We have 15 crystals that contain platinum. We want one whose basal-plane thermal expansion coefficient at 300 K is 11 ×10⁻⁶/K, give or take 1 ×10⁻⁶/K. The basal-plane thermal expansion coefficient at 300 K comes from PBEsol calculations in VASP 6.6.1, one crystal after another. From earlier calculations, the Debye temperature of each candidate is known:

| candidate | structure | elastic Debye temperature (K) |
|---|---|---|
| Al2CuPt | P-6m2 | 328.9 |
| CuPt | R-3m | 332.6 |
| PtSn | NiAs type | 236.1 |
| CaPt5 | P6/mmm | 295.0 |
| CoPtO2 | R-3m | 470.1 |
| K2PtCl4 | P4/mmm | 167.3 |
| MgPt | WC type | 257.2 |
| Hg2Pt | P4/mmm | 173.5 |
| Al3Pt | P-6m2 | 272.6 |
| Al3PtRhRu | P4mm | 445.4 |
| CdPt | P4/mmm | 253.5 |
| PtRu2 | CdI2 type | 454.1 |
| PtPb | NiAs type | 181.7 |
| VPt | P4/mmm | 450.2 |
| PtBi | NiAs type | 177.5 |

We use a trend from earlier results. In crystals that contain platinum, the basal-plane thermal expansion coefficient at 300 K is mostly smaller when the Debye temperature is higher.

First candidate: CoPtO2. Result: 6 ×10⁻⁶/K.

Below the target. Next candidate: Al3PtRhRu, with a lower Debye temperature of 445.4 K. Result: 10 ×10⁻⁶/K.

This is the crystal we wanted. It took two runs.